This study identifies, by calculation, the biaxial strain in the (11-20) plane required for the mean nearest-neighbour distance of Si4Ge5Sn (R3m) to equal 2.426 Å within 0.002 Å. All runs use MACE-MPA-0 as implemented in MACE 0.3.16. Runs are available exclusively at -2, -1, 0, +1 and +2 %, and no intermediate settings were examined.

A first run is performed at 0 % and gives 2.441 Å. The result to date is too high. It is established that stretching a crystal usually moves its atoms apart, so the search continues with −2 %, for which a value of 2.411 Å is obtained. A linear estimate based on the last two runs places the target near −1.0 %. The closest setting available is −1 %, which yields 2.425 Å. The result agrees with 2.426 Å to within the tolerance, so the search ends here, after three runs in total.